At which biaxial strain in the (0001) plane does Ga3AsP2 (P3m1) reach a volume per atom of 20.98 Å³, within 0.04 Å³? We answer this with MS2 calculations in GPAW. Runs can only be done at -2.25, -1.5, -0.75 and 0 %.

We start at −0.75 % and obtain 21.20 Å³.

Next comes −1.5 %, chosen because stretching a crystal usually gives it more volume and the value so far is too high. This run gives 20.96 Å³. The target of 20.98 Å³ is thus met within the tolerance after two runs.